Question: which of 8 crystals of space group P3m1 has a longitudinal speed of sound of 5.204 km/s, within 0.060 km/s? The longitudinal speed of sound is calculated with PET-OMAD-S in UPET, one candidate at a time. The table lists the known mean atomic mass of each candidate.

```
candidate   mean atomic mass (u)
GaIn2As3                   87.35
MgCd2SeS2                  65.37
Y3Sc2InAs6                 76.75
Al2InAs3                   65.59
Si3Ge2Sn                   58.04
GaIn2P3                    65.38
Zn2BeS3                    39.33
GaIn2N3                    56.90
```

In earlier results for crystals of space group P3m1, mean atomic masses and longitudinal speeds of sound mostly move in opposite directions. A higher mean atomic mass thus suggests a lower longitudinal speed of sound.

The search starts with Al2InAs3, which gives 4.819 km/s. Too low, so next a crystal with a lower mean atomic mass: GaIn2N3, at 56.90 u. It gives 5.746 km/s. By a straight line through the last two points, the target lies near a mean atomic mass of 61.98 u. MgCd2SeS2, with 65.37 u, comes closest and gives 4.203 km/s. A straight line through the last two results puts the target at a mean atomic mass of about 59.88 u. Of those left, Si3Ge2Sn (58.04 u) is nearest and gives 5.208 km/s. With this result the target 5.204 km/s is met, and this crystal is the answer.